### The pressure at which BN (Fmm2) reaches a target volume per atom

The aim is to find the pressure that gives BN (Fmm2) a volume per atom of 8.07 Å³, to within 0.04 Å³. We run calculations with LDA in CP2K 2026.2 to find it. The runs are limited to 0, 1, 2, 3 and 4 GPa.

We begin with a run at 0 GPa. It gives 8.84 Å³.

The value so far is too high. We know that pressure lowers the volume per atom. So the next run used 2 GPa. It gave 8.37 Å³.

A linear estimate from the last two runs gives about 3.3 GPa. The closest setting we have is 3 GPa. The run there gives 8.21 Å³.

A straight line through the last two runs reaches the target at about 3.9 GPa. The nearest setting we can use is 4 GPa. It gives 8.08 Å³.

This is within the tolerance, and the search is finished.